Question: what strain along [1-100] under uniaxial stress gives SiGe5N8 (R-3m) a band gap of 2.610 eV, within 0.020 eV? The runs below use rSCAN as implemented in VASP. All calculations start from structures relaxed with r2SCAN. I can run calculations only at the following settings: -3.6, -2.4, -1.2 and 0 %.

At 0 %, the result is 2.689 eV.

My first run used the setting at one end of the range, and its result came out too high. That leaves only settings on one side, so I ran -1.2 % next, which gives 2.602 eV. It matches the target of 2.610 eV within the tolerance. Search complete.